Sought here is the pressure that gives Y2PTe2S (P-3m1) a lattice parameter c of 11.037 Å within 0.007 Å. The values come from PBE in VASP 6.6.1. Sampling is restricted to 0, 2, 4 and 8 GPa, with nothing in between.

Starting at 0 GPa yields 11.094 Å. Next is 2 GPa, chosen because pressure usually shortens the lattice parameters and the value so far is too high. It gives 11.055 Å.

Still short of the target, so the search continues to 4 GPa: 11.022 Å. Neither 2 GPa nor 4 GPa hits the target of 11.037 Å within the tolerance, although the two neighbouring settings bracket it. With 11.022 Å, 4 GPa comes closest. On a straight line between their results, the target falls at about 3.1 GPa.

All runs described above are listed below in the order in which they were made.

```
pressure (GPa)	c (Å)
0	11.094
2	11.055
4	11.022
```